At which strain along [001] under uniaxial stress does the mean nearest-neighbour distance of ZrN (rock salt) attain 2.2672 Å, within a tolerance of 0.0006 Å? This question is addressed by PBEsol calculations in the unnamed code. Calculations could be carried out only at 0, +1, +2 and +3 %.

The search starts at 0 % and returns 2.2762 Å. A result that is too high at the outermost setting leaves only one direction open. The subsequent run therefore used +2 %, for which the value was 2.2691 Å. A linear estimate based on the last two runs places the target near +2.5 %. The closest available setting is +3 %, which yields 2.2659 Å. Although +2 % and +3 % are neighbouring settings whose results enclose the target of 2.2672 Å, both remain outside the tolerance. The search therefore ends without a match. The closest result, 2.2659 Å, belongs to +3 %, and interpolation suggests that the target would be reached at about +2.6 %.